**Finding a crystal with a required density among crystals that contain gold**

We wish to identify which of 8 crystals that contain gold comes within 0.1 g/cm³ of a density of 7.0 g/cm³. Each candidate is calculated separately in VASP 6.6.1 with r2SCAN+D3(BJ).

The following table lists the known mean atomic mass of each crystal.

\begin{tabular}{lr}
\hline
candidate & mean atomic mass (u) \\
\hline
Sr2AuP (Heusler) & 100.8 \\
AgAu2Sn (Amm2) & 155.1 \\
Ca2AuP (Heusler) & 77.0 \\
GaAuSeS (Cm) & 94.4 \\
AlAuTeSe (Pmm2) & 107.6 \\
LiAuSb (P4\_222) & 108.6 \\
Ba2AuP (Heusler) & 125.7 \\
ScAuIN (R3m) & 95.7 \\
\hline
\end{tabular}

It helps to know a trend seen in earlier results for crystals that contain gold: a higher mean atomic mass usually comes with a higher density. We rely on this trend when picking candidates. A first calculation is made for Ca2AuP. The result is 5.8 g/cm³. We are below the target, so we look for a higher mean atomic mass. The choice falls on GaAuSeS, with 94.4 u, which gives 7.0 g/cm³. This crystal meets the target within the tolerance, which concludes the search.